Finding the biaxial strain in the (10-10) plane that gives Cu2AgAu (P3m1) a chosen volume per atom

Our target is a volume per atom of 14.64 Å³ for Cu2AgAu (P3m1), with a tolerance of 0.03 Å³. The setting we vary is the biaxial strain in the (10-10) plane, and each run uses EAM in LAMMPS. The available settings are -2.4, -1.2, 0, +1.2 and +2.4 %. Calculations at any other setting cannot be requested.

A first run at 0 % yields 14.76 Å³.

The next run uses -2.4 %. It was chosen because the value so far is too high and because stretching a crystal usually gives it more volume. The result is 14.51 Å³.

Fitting a straight line to the last two runs places the target at about -1.2 %. We take -1.2 %, the nearest available setting, which yields 14.63 Å³.

Since this is close enough to 14.64 Å³, within the tolerance, no further runs are needed. The search took three runs in total.